# Which of the crystals that contain zinc reaches the wanted formation energy

The question here is which of 11 crystals that contain zinc has a formation energy of -1.61 eV/atom, within 0.07 eV/atom. The formation energy is calculated for one candidate at a time with PBEsol in VASP. The table below lists the volume per atom of each candidate, as known from earlier calculations.

<table>
<tr><th>candidate</th><th>structure</th><th>volume per atom (Å³)</th></tr>
<tr><td>MgZn4CdO6</td><td>R3</td><td>12.502</td></tr>
<tr><td>Nb2ZnCdO7</td><td>C2</td><td>14.313</td></tr>
<tr><td>CaZn2O3</td><td>C2</td><td>13.337</td></tr>
<tr><td>ZnCdRh4O8</td><td>F-43m</td><td>11.523</td></tr>
<tr><td>Zn8Se3S5</td><td>P3m1</td><td>20.423</td></tr>
<tr><td>ZnSn5O6</td><td>P-3m1</td><td>14.696</td></tr>
<tr><td>BaZnAsI</td><td>Pmm2</td><td>37.727</td></tr>
<tr><td>RbZn4As3</td><td>P4/mmm</td><td>21.815</td></tr>
<tr><td>ZnCd3Te3S</td><td>Amm2</td><td>30.110</td></tr>
<tr><td>ZnCdSi2O6</td><td>R3</td><td>9.810</td></tr>
<tr><td>Mg2Zn2Te3S</td><td>Cm</td><td>27.838</td></tr>
</table>

The choice is guided by earlier results for crystals that contain zinc, where the formation energy is mostly higher when the volume per atom is larger.

Starting the search, Mg2Zn2Te3S is calculated first and gives -0.69 eV/atom. This is too high, so the next candidate should have a smaller volume per atom. The choice is ZnSn5O6, whose volume per atom is 14.696 Å³, and it gives -0.94 eV/atom. With the last result too high, ZnCdSi2O6 is chosen next for its smaller volume per atom of 9.810 Å³. Its calculation gives -2.18 eV/atom. From the last two points, a linear estimate suggests a volume per atom of roughly 12.056 Å³. The candidate nearest to this is MgZn4CdO6, with 12.502 Å³, and its result is -1.60 eV/atom. This crystal is therefore the one the search was looking for, and the search ends after four runs.